The aim is to find the share of Ge replaced by Sn at which GeC (R-3m) has a volume per atom of 12.7 Å³, to within 0.2 Å³. Each trial setting is calculated with PET-OMat-S using UPET. Runs are available at 0, 25, 50, 75 and 100 % and at no other settings.

The first run, at 100 %, gives 17.0 Å³. With the first run at a limit of the range and its value too high, the remaining choices all lie on one side. The run at 75 % yields 15.9 Å³. The linear estimate from the last two runs is about 2 %. The nearest setting we can use is 0 %, and it gives 12.6 Å³. With this result inside the tolerance, we stop after three runs.